At which biaxial strain in the (0001) plane does the density of In4SeSO4 (P-6m2) reach 6.827 g/cm³, within 0.007 g/cm³? Calculations with AM05 in SIESTA answer this. Only -1, -0.5, 0, +0.5 and +1 % are possible as settings for the runs.

The search starts at -0.5 %. The result is 6.791 g/cm³. The current result is too low, and stretching a crystal usually lowers its density. The search therefore continues with -1 %, which gives 6.826 g/cm³. That meets the target within the tolerance, so the search finishes with two runs.